Setting the mean nearest-neighbour distance of Si5Ge (C2/m) through control of strain along [001] under uniaxial stress

Calculations with Tersoff in LAMMPS 22 Jul 2025 serve to establish the strain along [001] under uniaxial stress at which Si5Ge (C2/m) attains a mean nearest-neighbour distance of 2.352 Å, within 0.001 Å. The available runs are restricted to the settings -1.5, -1, -0.5 and 0 %.

A first calculation at -0.5 % gives 2.356 Å. It is known that stretching a crystal usually moves its atoms apart. With the present value too high, the appropriate next setting is -1 %, and it gives 2.352 Å. With this result the target of 2.352 Å is met within the tolerance, and the search ends.